We determine at what biaxial strain in the (001) plane the volume per atom of CdAs2 (I4_122) comes to 24.048 Å³ within a tolerance of 0.030 Å³. The calculations are carried out with PBEsol in Quantum ESPRESSO. Within the present set of calculations, the setting can take only the values -2.4, -1.6, -0.8 and 0 %, and values in between are not accessible.

We begin at 0 %, where the calculation yields 24.715 Å³. As the current result is too high and stretching a crystal usually gives it more volume, the search continues on the side this indicates, with −0.8 %. That run gives 24.484 Å³. The linear estimate from the last two runs places the target at roughly −2.31 %, so the next run is made at −2.4 %, the nearest setting available. It gives 24.057 Å³. This lies within the tolerance around the target of 24.048 Å³, so the search ends here after three runs.

For reference, all runs are summarized below in the order in which they were made.

```
strain (%)  volume per atom (Å³)
0                         24.715
−0.8                      24.484
−2.4                      24.057
```